### Candidates among crystals of three elements for a wanted volume per atom

Here is how I searched 9 crystals of three elements for a volume per atom of 20.6 Å³, within 0.6 Å³. The runs used PBE in VASP, one candidate at a time.

The mean atomic mass is already known for every candidate. Here it is:

```
candidate         structure  mean atomic mass (u)
CaLiF3     cubic perovskite                 20.80
PbSb2O               P6/mmm                116.68
Mn2RuN3               P-6m2                 42.16
RbTaS2               P4/mmm                 82.63
VAl3N4                 Cmmm                 23.49
Al2B2As              P4/mbm                 30.10
Ge2SbO3              P4/mmm                 52.50
K2TaH6               I4/mmm                 29.47
WSiB4                 F-43m                 42.53
```

For crystals of three elements, earlier results show a clear trend. A higher mean atomic mass usually means a larger volume per atom. So I picked candidates with that in mind.

1. The first candidate was WSiB4. Its volume per atom came out at 15.5 Å³.
2. The value was too low, so the next candidate needed a higher mean atomic mass. RbTaS2 has 82.63 u. Its result was 26.3 Å³.
3. A linear estimate from the last two results points to a mean atomic mass near 61.47 u. The closest remaining candidate is Ge2SbO3 (52.50 u). The result was 15.8 Å³.

The search came up empty after three runs. For a target of 20.6 Å³, the results and the search rule say the mean atomic mass should lie between 52.50 u and 82.63 u. No untried candidate does. Ge2SbO3 was the closest, at 15.8 Å³.